Question: which biaxial strain in the (0001) plane gives ZnBeS2 (R3m) a strain normal to the plane of -0.43 %, to within 0.08 %? Runs with VASP 6.6.1 at the r2SCAN-L level settle it. No setting other than -1.6, -0.8, +0.8 and +1.6 % can be run.

The run at -1.6 % comes first and gives 0.76 %. The value so far is too high. Since a crystal that is stretched in a plane usually gets thinner across it, the next setting is +0.8 %, which gives -0.41 %. The target, -0.43 %, is met within tolerance, and the search ends.